The question was at which strain along [0001] under uniaxial stress the volume per atom of GaCuSeS (P3m1) reached 20.782 Å³, within 0.010 Å³. I answered it with calculations using PET-MAD-S 1.6 in UPET. The calculations could only be run at -1.5, -0.75, 0, +0.75 and +1.5 %.

At 0 %, the first result was 20.638 Å³. With the result too low, I used the fact that stretching a crystal usually gives it more volume to pick the side of the next step. +1.5 % gave 20.781 Å³. Since that was close enough to 20.782 Å³, no further runs were needed.